### Picking one of the crystals of space group P6/mmm to match an elastic constant C13

Target: elastic constant C13 equal to 41.9 GPa within 4.0 GPa, among 11 crystals of space group P6/mmm. Method PET-OMat-S, code UPET 0.3.1, one candidate per run.

Each candidate already has a calculated volume per atom from earlier work. These are the values:

```
candidate  volume per atom (Å³)
GdCo3Ni2                  13.80
LaPd2Si3                  17.53
CaHfPd10                  17.74
ZrCo6Si6                  12.06
Sc2Ta2Al3                 18.36
Mg2CrB6                    8.95
NaIn2                     27.00
YC2                       10.13
Mg2MoB6                    9.26
CaLi9Co2                  17.68
Zr                        23.17
```

For crystals of space group P6/mmm, previous results show a trend: larger volume per atom, mostly lower elastic constant C13. The choice of candidates follows it. I started with LaPd2Si3. Result: 65.7 GPa. The result is too high. Zr, whose volume per atom is 23.17 Å³ and so larger, gives 43.7 GPa. This crystal meets the target within the tolerance. Total: two runs.